To find a crystal among 16 crystals of space group Amm2 that contain nitrogen with a Young's modulus of 188.06 GPa, within 10.00 GPa, the candidates were calculated one by one with PET-OMAD-S, using UPET. Earlier calculations had provided the volume per atom for every candidate. These values are given in the following table.

| candidate | volume per atom (Å³) |
|---|---|
| Al4P3N | 17.5 |
| NbW2CN2 | 10.4 |
| TaW2CN2 | 10.4 |
| ZrHf4NbC2N4 | 11.6 |
| HfTaNb4N6 | 10.6 |
| ZrHf3CN3 | 11.7 |
| Nb5MoN6 | 10.3 |
| Sc3Ta3Ga2N2 | 15.1 |
| Ta2WCN2 | 11.3 |
| Zr3HfCN3 | 11.9 |
| TiW2CN2 | 10.0 |
| WMoN2 | 10.0 |
| Al2Ga2P3N | 17.6 |
| VW2CN2 | 9.6 |
| YSc3In2N6 | 12.2 |
| Sc6AlGa3N10 | 10.5 |

In selecting candidates, I relied on the trend found earlier for crystals of space group Amm2 that contain nitrogen: those with a larger volume per atom mostly showed a lower Young's modulus.

The first candidate was VW2CN2, whose Young's modulus came out as 482.80 GPa. Since the result was too high, the next candidate was chosen with a larger volume per atom. This was Sc3Ta3Ga2N2 (15.1 Å³), which gave 194.57 GPa. It was thus the crystal the search had aimed at, and no further candidates were examined.